The question is which biaxial strain in the (100) plane gives ZrHfTiSiO8 (P2) a density of 5.416 g/cm³, to within 0.009 g/cm³, and it is answered by PBEsol calculations in GPAW 26.7.0. Calculations are available only at -2, -1, 0, +1 and +2 %, so the answer has to be chosen from among these settings.

The first run, at 0 %, gives 5.487 g/cm³. The result up to now is too high. It is known that stretching a crystal usually lowers its density, so the setting should be changed in that sense, and we therefore try +2 %, obtaining 5.400 g/cm³. With the target between the values at 0 % and +2 %, a run at +1 % in between is the natural next step. It yields 5.443 g/cm³. The search therefore stops without success. The results for +1 % and +2 %, two neighbouring settings, enclose 5.416 g/cm³, but neither is within the tolerance. We report +2 % as the closest, with 5.400 g/cm³, and note that a straight line between the two results reaches the target at about +1.6 %.

The following table gathers the runs from the steps above, kept in the sequence in which they were made.

```
strain (%)  density (g/cm³)
0                     5.487
2                     5.400
1                     5.443
```